### The uniaxial stress of Zn7HgTe7Se (Pm) as a function of strain along [001] under uniaxial stress: work so far

For Zn7HgTe7Se (Pm), the task is to tune the strain along [001] under uniaxial stress until the uniaxial stress is −0.64 GPa, within 0.20 GPa. Each setting is calculated with PBE in VASP 6.6.1. We can run the calculation at -2, -1, +1 and +2 %, but not at settings between these values.

A first run at +1 % yields 0.75 GPa. Our current value was too high. Physics helps here: more stretching needs more tensile stress. That fixes the side of the next setting, −1 %, and the run there gave −0.76 GPa. This lies close enough to the target value of −0.64 GPa, so no further runs are needed.